Target maximum atomic spin moment: a search among crystals that contain phosphorus

This memo tracks a search through 10 crystals that contain phosphorus for a maximum atomic spin moment of 5.387 μB, within 0.200 μB. Each candidate is run separately with PBEsol in the unnamed code.

For each candidate, the mean nearest-neighbour distance from earlier calculations is listed below.

| candidate | structure | mean nearest-neighbour distance (Å) |
|---|---|---|
| MoP2 | Pa-3 | 2.3088 |
| MnFeP2 | Pmn2_1 | 2.2197 |
| MnFeP2 | Pmc2_1 | 2.2202 |
| SmCoPF | P4/nmm | 2.3208 |
| Gd2GaAu2P | P-6m2 | 2.7018 |
| Co6AsP | C2 | 2.2300 |
| LiNiP2O7 | C2 | 1.6117 |
| FeNiP4 | P2/m | 2.2073 |
| EuZn2P2 | P-3m1 | 2.5165 |
| MnRhB2P2 | Pm | 2.0694 |

For crystals that contain phosphorus, earlier results point to a trend: the mean nearest-neighbour distance and the maximum atomic spin moment mostly rise together. So a larger mean nearest-neighbour distance suggests a larger maximum atomic spin moment, and we pick accordingly.

We start with EuZn2P2. Its maximum atomic spin moment is 6.676 μB. Since the value is too high, we try SmCoPF, which has a smaller mean nearest-neighbour distance of 2.3208 Å. Result: 5.380 μB. The search is done, since this crystal is the match. Total: two runs.